# Finding a target Young's modulus among crystals of space group Pm that contain arsenic

We are looking among 11 crystals of space group Pm that contain arsenic for one with a Young's modulus of 74 GPa, give or take 2 GPa. Candidates are calculated one by one with MACE-MPA-0 in MACE.

The mean nearest-neighbour distance for each candidate is already known from earlier calculations:

```
candidate	mean nearest-neighbour distance (Å)
Fe3Ni3AsP2	2.279
Ga2In2Sb3As	2.675
Ga3In3Sb2As4	2.581
Ga10SbAsP8	2.397
Ga6Sb2AsP3	2.444
In3SbAsP	2.660
AlB3Sb2As2	2.223
Sc2GaAsN4	1.958
GaIn5As4P2	2.581
BaSrIn2As2	2.947
Al2In2SbAs2P	2.500
```

Within crystals of space group Pm that contain arsenic, the Young's modulus is mostly lower when the mean nearest-neighbour distance is larger, based on earlier results. We lean on that here.

Starting with BaSrIn2As2, we get a Young's modulus of 53 GPa. Too low. Next is Ga2In2Sb3As, whose mean nearest-neighbour distance is smaller at 2.675 Å, and it gives 56 GPa. The result is below target, so a smaller mean nearest-neighbour distance is called for. Al2In2SbAs2P has 2.500 Å and comes out at 69 GPa. Linear estimate from the last two results: a mean nearest-neighbour distance of about 2.433 Å. Among the candidates left, Ga6Sb2AsP3 is closest (2.444 Å) and gives 84 GPa. Summary of where the search ended: after four runs, the results and the guiding rule point to a mean nearest-neighbour distance between 2.444 Å and 2.500 Å. None of the candidates we have not yet tried sits in that window. For reference, the nearest value we found was 69 GPa, for Al2In2SbAs2P.